A series of PET-OMAD-S calculations in UPET 0.3.1 was undertaken to establish the biaxial strain in the (001) plane at which the mean nearest-neighbour distance of GaAlAs2 (P-4m2) lies within 0.002 Å of 2.443 Å. The runs are restricted to -4.5, -3, -1.5 and 0 %, and no other settings are available.

The initial run was made at 0 % and produced 2.456 Å. Because stretching a crystal usually moves its atoms apart, a value that is too high indicates which side of the range to pursue. The run at -3 % was chosen on that basis and yields 2.431 Å. On a straight-line estimate through the last two results, the target lies at about -1.6 %. The next run was therefore made at -1.5 %, the nearest possible setting, and gave 2.444 Å. The tolerance is met, and the search is accordingly closed.